Among 8 crystals of three elements, I searched for one whose volume per atom equals 10.5 Å³ to within 0.9 Å³, using PET-MAD-S 1.6+D3(BJ) calculations in UPET, one candidate at a time. I used the already known mean atomic masses of the candidates, collected in the following table.

| candidate | mean atomic mass (u) |
|---|---|
| MgPb3I8 (P2/m) | 138 |
| AlInAs2 (R3m) | 73 |
| Cd3Te2Se (I-4m2) | 112 |
| MgZn3S4 (P3m1) | 44 |
| Mg3ZnO4 (P4/mmm) | 25 |
| BaTiO3 (cubic perovskite) | 47 |
| SrPbBr4 (P4/nmm) | 102 |
| ZrHfS4 (C2/m) | 66 |

In earlier results for crystals of three elements, the ones whose mean atomic mass is higher mostly have a volume per atom that is larger. This trend, which I apply only within crystals of three elements, guided the choice.

The first candidate is MgPb3I8, whose volume per atom comes out as 40.5 Å³. Since the result exceeds the target, the next candidate has a lower mean atomic mass. I took Mg3ZnO4 (25 u) and obtained 9.3 Å³. To raise the result, I turned to MgZn3S4, which has a higher mean atomic mass of 44 u. Its result is 20.0 Å³. Based on the results so far and the rule that guided the search, the crystal I was looking for should have a mean atomic mass between 25 u and 44 u. None of the candidates I had not yet tried falls in that range, so I ended the search after three runs. The closest result was that of Mg3ZnO4, with 9.3 Å³.